Which share of Al replaced by Ga brings the lattice parameter a of Al2AsP (R3m) to a set value

At which share of Al replaced by Ga does Al2AsP (R3m) have a lattice parameter a of 6.8178 Å, within 0.0010 Å? To find out, we run PBEsol calculations in the unnamed plane-wave code at several settings. Calculations are available only at 0, 16.7, 66.7, 83.3 and 100 %, so the answer has to be chosen from among these settings.

Starting at 66.7 %, the result is 6.8037 Å. Since the result is too low and a single point gives no direction, a second run at 16.7 % is needed. It yields 6.8175 Å. The result agrees with 6.8178 Å to within the tolerance, and no further runs are needed.